For AlN (zinc blende), we look for the isotropic strain at which the width of the top valence band equals 2.95 eV to within 0.01 eV. Each run uses LDA in the unnamed code. Runs are possible only at -3, -2.5, 0, +2 and +2.5 %, so the answer is limited to these settings.

At 0 %, the first result is 2.76 eV. Too low, but a single run does not tell us the direction. At −2.5 % the result is 2.93 eV. A straight line through the last two runs reaches the target at about −2.79 %. The nearest available setting is −3 %, which gives 2.96 eV. The result is close enough to 2.95 eV, and no further runs are needed.

Every run described above appears in the following table, in order of execution.

```
strain (%)  top valence band width (eV)
0                                  2.76
−2.5                               2.93
−3                                 2.96
```